**The band gap of crystals of four elements: a targeted search**

This page records a search among 11 crystals of four elements for a band gap of 5.5 eV (tolerance 0.2 eV). Each candidate was calculated individually with HSE06 as implemented in the unnamed plane-wave code.

The table below gives, for each candidate, the formation energy obtained in earlier calculations.

| candidate | structure | formation energy (eV/atom) |
|---|---|---|
| Cu2SiSnP4 | I-4 | -0.04 |
| AlGa3Sb3P | Pmm2 | -0.30 |
| TiNb2SiC4 | P3m1 | -0.06 |
| AlIn3As3N | P3m1 | -0.14 |
| BaSrHf2O6 | Imm2 | -3.45 |
| MgCdPb2P4 | I-4 | -0.07 |
| BaNaNb2O6 | P4/mmm | -2.75 |
| Ti4NiPt3Ge4 | P-43m | -0.96 |
| ScHfTaO6 | P4_2nm | -3.42 |
| MnCu2SiS4 | Pmn2_1 | -0.77 |
| HfTaMoC3 | Imm2 | -0.55 |

Earlier results for crystals of four elements show that those with a higher formation energy mostly have a smaller band gap. This tendency guides the choice of the next candidate.

For AlIn3As3N, the first candidate, the calculated band gap is 0.0 eV. The value lies below the target. BaSrHf2O6, whose formation energy is lower at -3.45 eV/atom, is therefore calculated next and gives 5.5 eV. This crystal meets the target within the tolerance and is the one sought.